Our task concerns BN (P6_3/mmc). We look for the strain along [1-100] under uniaxial stress at which its maximum zone-centre phonon frequency without LO shift is 1317.5 cm⁻¹, within 3.0 cm⁻¹. The calculations use rev-vdW-DF2 and run in VASP. Only the following settings can be chosen for a run: -1, 0, +1 and +2 %.

Our starting point is +1 %. There the calculation gives 1331.9 cm⁻¹.

We are too high. A single run cannot show the right direction. The second run, at -1 %, gives 1374.6 cm⁻¹.

Draw a straight line through the last two runs. It reaches the target at about +1.7 %. The nearest available setting is +2 %, which gives 1318.0 cm⁻¹.

This result is within the tolerance. No more runs are needed.

Every run we made so far appears in the table below. The runs are listed from first to last.

| strain (%) | max. phonon at Γ, no LO shift (cm⁻¹) |
|---|---|
| 1 | 1331.9 |
| -1 | 1374.6 |
| 2 | 1318.0 |